The question is which of 8 crystals of space group P-4m2 has a minimum direct gap of 1.918 eV, within 0.070 eV. I calculate the minimum direct gap for one candidate at a time with optB86b-vdW in VASP 6.6.1. All structures used here had first been relaxed with PBEsol. The mean atomic mass is already known for each candidate:

```
candidate	mean atomic mass (u)
LaNbO4	49.3
LuNbO4	55.3
GaIn3As2P2	78.2
TiSi3C4	22.5
ScNbO4	33.6
Zn2TeS	72.6
AlGa2InAs4	72.6
InAlSb2	96.3
```

I guide the choice by a trend seen in earlier results for crystals of space group P-4m2: those with a higher mean atomic mass mostly have a smaller minimum direct gap.

I start with InAlSb2. Its minimum direct gap comes out as 0.505 eV. The value is below the target. I move to LuNbO4, whose mean atomic mass is lower (55.3 u), and obtain 1.956 eV. This crystal is the one I was looking for, so the search ends here.